The goal is to find, among 10 bromine-doped crystals, a crystal whose maximum gap near the Fermi level is 0.512 eV to within 0.010 eV. The maximum gap near the Fermi level was computed with LDA in CP2K 2026.2, candidate by candidate. Earlier calculations give the following distance to the site's neighbours for the candidates:

```
candidate  crystal structure                      defect  mean distance to neighbours (Å)
Mo4Te5S3                  Pm  Br-doped, cell of 24 atoms                            2.598
SiPCl                     Cc  Br-doped, cell of 30 atoms                            2.263
PbSb2Te4                R-3m  Br-doped, cell of 28 atoms                            3.042
MoTeSe                 P-6m2  Br-doped, cell of 24 atoms                            2.634
GeTe                     R3m  Br-doped, cell of 32 atoms                            3.027
BiSbTe2Se                R3m  Br-doped, cell of 30 atoms                            3.068
ZnHgS2                    Cm  Br-doped, cell of 36 atoms                            2.787
InSbTe2S                 R3m  Br-doped, cell of 35 atoms                            3.063
Cu3TeS3Cl                R3m  Br-doped, cell of 32 atoms                            2.545
MoSe2               P6_3/mmc  Br-doped, cell of 24 atoms                            2.602
```

Earlier results for bromine-doped crystals show that a larger distance to the site's neighbours mostly goes with a smaller maximum gap near the Fermi level, so that's a useful guide for picking the next candidate.

The first calculation is for Br-doped MoTeSe. It gives 0.387 eV.

The value falls short, so the search moves to a smaller distance to the site's neighbours. Br-doped SiPCl, with 2.263 Å, comes out at 0.506 eV.

This one meets the target of 0.512 eV, so the search ends here after two runs.